### A search over biaxial strain in the (001) plane for a target band gap of Al2AsP (Pmn2_1)

At which biaxial strain in the (001) plane does Al2AsP (Pmn2_1) have a band gap of 1.580 eV, within 0.004 eV? We answer this question with PBEsol calculations in VASP 6.6.1. Our runs are limited to the settings -0.8, 0, +0.8 and +1.6 %.

At 0 %, our first run yields 1.566 eV. The result falls short of the target. To find the direction, we need a second run, and at -0.8 % it gives 1.578 eV. This lies within the tolerance of the target, so the search ends after two runs.